What biaxial strain in the (0001) plane gives MgCdTe2 (R3m) the mean nearest-neighbour distance we are after

You wanted to know what biaxial strain in the (0001) plane brings the mean nearest-neighbour distance of MgCdTe2 (R3m) to 2.7872 Å, give or take 0.0008 Å. I ran PBEsol calculations in VASP 6.6.1 to find out. We can run at -0.75, 0, +0.75 and +1.5 %, but not at anything in between or beyond those.

Starting at +1.5 %, I obtained 2.8034 Å. Because stretching a crystal usually moves its atoms apart, a value that is too high tells you which side of the range to search. I therefore went to 0 % and got 2.7943 Å. Fitting a straight line to the last two runs points to about -1.17 %. The run at -0.75 %, as close to that as the settings allow, gave 2.7867 Å. That falls within the tolerance, so no further runs were needed.